## A step-by-step search among cadmium-doped crystals for a target substitution energy

We have 13 cadmium-doped crystals. We want one with a substitution energy of 1.910 eV, give or take 0.300 eV. Each candidate is calculated separately with MACE-MPA-0 in MACE 0.3.16. Earlier calculations give the change in volume per atom of each candidate. The table below lists these values.

| candidate | crystal structure | defect | change in volume (%) |
|---|---|---|---|
| Al6CoCu2Ag | P3m1 | Cd-doped, cell of 30 atoms | 3.2 |
| LuScSi2O7 | C2 | Cd-doped, cell of 44 atoms | 2.0 |
| Al2In3Sb4As | Cm | Cd-doped, cell of 30 atoms | -0.1 |
| AgPd2Sn | P4/mmm | Cd-doped, cell of 32 atoms | 1.0 |
| Mg2SeS | R3m | Cd-doped, cell of 28 atoms | 0.7 |
| Zn3GaInO6 | R3m | Cd-doped, cell of 44 atoms | 0.6 |
| Al2GaInSb4 | P222 | Cd-doped, cell of 32 atoms | 1.0 |
| Sc2AlInN4 | Pmm2 | Cd-doped, cell of 32 atoms | 3.6 |
| AuSn | NiAs type | Cd-doped, cell of 32 atoms | -0.3 |
| GaIn2P3 | P3m1 | Cd-doped, cell of 24 atoms | -0.4 |
| Y2InN3 | I4/mmm | Cd-doped, cell of 30 atoms | 0.6 |
| BN | zinc blende | Cd-doped, cell of 54 atoms | 4.8 |
| Ti2GaAs3 | P-6m2 | Cd-doped, cell of 24 atoms | 1.4 |

We can use earlier results for cadmium-doped crystals. In these, a larger change in volume per atom usually comes with a higher substitution energy. So the change in volume per atom helps us choose.

The search starts at Cd-doped Al2GaInSb4. There the substitution energy is -0.137 eV. The target is higher than this. We move to a crystal with a larger change in volume per atom. That is Cd-doped Ti2GaAs3, at 1.4 %. The result is 0.131 eV. A linear estimate from the last two results places the target near a change in volume per atom of 4.1 %. The closest remaining candidate is Cd-doped Sc2AlInN4, at 3.6 %, giving 3.001 eV. By a straight line through the last two points, the target lies near 2.8 % in change in volume per atom. Cd-doped Al6CoCu2Ag (3.2 %) is nearest and gives 1.681 eV. So this crystal matches the target of 1.910 eV. We can stop the search now.